At which uniaxial strain along z does the volume per atom of ZnS (wurtzite) come to 18.83 Å³, to within 0.03 Å³? This question is addressed through LDA calculations carried out in the unnamed plane-wave code. The available settings are limited to 0, +0.6, +1.2, +1.8, +2.4 and +3 %, and calculations at intermediate values are not possible.

The initial run was made at +1.8 % and produced 18.92 Å³.

The value obtained so far is too high. Since stretching a crystal usually gives it more volume, the next run was made at +1.2 %, which gives 18.81 Å³. The tolerance is met, and the search is accordingly closed.